The task is to find, among 13 crystals of space group Cm, a crystal with a formation energy of -1.0671 eV/atom, to within 0.0300 eV/atom. Each candidate is calculated separately with r2SCAN+D3(BJ) in GPAW.

Below, the candidates are listed with their known mean atomic mass.

\begin{tabular}{lr}
\hline
candidate & mean atomic mass (u) \\
\hline
ScB7N8 & 14.54 \\
NbW3Se4S4 & 90.71 \\
HfTiVTe2S4 & 73.42 \\
TaNbPdS6 & 63.63 \\
NbWTe2S2 & 99.34 \\
BiSb3Se6 & 104.81 \\
HfPt2TeSe2S3 & 105.60 \\
Ga5InSe6 & 78.11 \\
Ga6Te4SeS & 86.65 \\
HfPtSnS6 & 76.07 \\
Al4Se3S & 47.11 \\
Sn3Se4S2 & 81.79 \\
WMo2Se6 & 94.40 \\
\hline
\end{tabular}

For crystals of space group Cm, earlier results link a higher mean atomic mass to a higher formation energy in most cases. The choice of candidates follows this rule. The search begins with NbW3Se4S4, which gives -0.8961 eV/atom. The result exceeds the target. We pick a crystal with a lower mean atomic mass, HfPtSnS6 at 76.07 u, and obtain -0.9741 eV/atom. Drawing a straight line through the last two results gives a mean atomic mass of about 58.61 u for the target. Next, then, is TaNbPdS6 (63.63 u), with -1.0551 eV/atom. The search ends with this crystal, which meets the target after three runs.